We look among 16 crystals that contain gallium for one with a minimum direct gap of 1.15 eV, within 0.10 eV. The candidates are calculated one after the other with LDA, using GPAW 26.7.0. The calculations use structures that had previously been relaxed with PBE. As a guide, the table below shows the mean atomic mass of each candidate, known beforehand.

```json
[
  {"candidate": "AlGa4P5 (Imm2)", "mean atomic mass (u)": 46.07},
  {"candidate": "Al2Ga3SbN6 (Cm)", "mean atomic mass (u)": 39.08},
  {"candidate": "Ga8As3P5 (Pm)", "mean atomic mass (u)": 58.59},
  {"candidate": "ScGa5N6 (Cm)", "mean atomic mass (u)": 39.80},
  {"candidate": "Ga2AsP (R3m)", "mean atomic mass (u)": 61.34},
  {"candidate": "Al3GaIn2N6 (Cm)", "mean atomic mass (u)": 38.70},
  {"candidate": "GaInO3 (Pnma)", "mean atomic mass (u)": 46.51},
  {"candidate": "Sc5Ga2N7 (C2/m)", "mean atomic mass (u)": 33.02},
  {"candidate": "Al2GaBN4 (Cm)", "mean atomic mass (u)": 23.82},
  {"candidate": "AlGaInN3 (Cm)", "mean atomic mass (u)": 42.26},
  {"candidate": "AlGa3O6 (R3)", "mean atomic mass (u)": 33.21},
  {"candidate": "AlGaB2N4 (Pm)", "mean atomic mass (u)": 21.79},
  {"candidate": "Al3Ga3As5N (Pmm2)", "mean atomic mass (u)": 56.56},
  {"candidate": "GaAlN2 (Pmn2_1)", "mean atomic mass (u)": 31.18},
  {"candidate": "AlGaWO6 (P-42_1m)", "mean atomic mass (u)": 41.84},
  {"candidate": "Ga2InN3 (Immm)", "mean atomic mass (u)": 49.38}
]
```

For crystals that contain gallium, previous results indicate that the minimum direct gap is mostly smaller where the mean atomic mass is higher. The search makes use of this when choosing the next crystal.

For the first candidate, Al3GaIn2N6, the minimum direct gap comes out at 1.45 eV.

Since the value exceeds the target, the next candidate should have a higher mean atomic mass. This is AlGaWO6, at 41.84 u, which yields 1.16 eV.

Since this agrees with 1.15 eV, the crystal sought has been found, after two runs.